Finding among crystals of space group P3m1 a crystal with a target estimated Vickers hardness

The exercise asked which of 10 crystals of space group P3m1 had an estimated Vickers hardness of 6.85 GPa, within 0.50 GPa. The estimated Vickers hardness was calculated with PET-OMAD-S in UPET, one candidate at a time.

Before the search, we gathered the volume per atom of each candidate from earlier calculations:

\begin{tabular}{lr}
\hline
candidate & volume per atom (Å³) \\
\hline
Al2InAsP2 & 22.793 \\
AlGaIn4N6 & 13.962 \\
GaBN2 & 8.585 \\
In4B2Sb3P3 & 24.051 \\
Ga2InSb3 & 30.524 \\
Ga2InP3 & 21.856 \\
AlGa2As3 & 22.789 \\
Ga2InAs3 & 24.566 \\
Al4SbAs3 & 24.349 \\
GaAlN2 & 10.930 \\
\hline
\end{tabular}

Earlier data on crystals of space group P3m1 showed a larger volume per atom mostly paired with a lower estimated Vickers hardness. The next candidate was chosen with this in mind.

The first candidate was Ga2InAs3, whose estimated Vickers hardness came out as 4.61 GPa. The value lay below the target, so the search moved to a smaller volume per atom. For Ga2InP3, with 21.856 Å³, the calculation gave 5.53 GPa. Since the value was below the target, the search moved to a smaller volume per atom with AlGaIn4N6, at 13.962 Å³, which gave 8.96 GPa. The search was closed after three runs. Based on what had been computed and on the rule that steered the choice of candidates, a volume per atom between 13.962 Å³ and 21.856 Å³ was expected for the wanted crystal. No untried candidate fell between those bounds. The result nearest to the goal was 5.53 GPa, obtained for Ga2InP3.